This section asks one question. What biaxial strain in the (010) plane gives Al2InAs2P (Imm2) a maximum zone-centre phonon frequency without LO shift of 418.4 cm⁻¹, within 1.0 cm⁻¹? Runs with PBE in VASP 6.6.1 settle it. We can compute results at -2.4, -1.2, 0, +1.2 and +2.4 %, and at no other setting.

A first run at 0 % gives 413.5 cm⁻¹. The value is too low. A single run gives no direction, so we try -1.2 %. The result is 418.8 cm⁻¹. This meets the target of 418.4 cm⁻¹ within the tolerance. The search ends after two runs.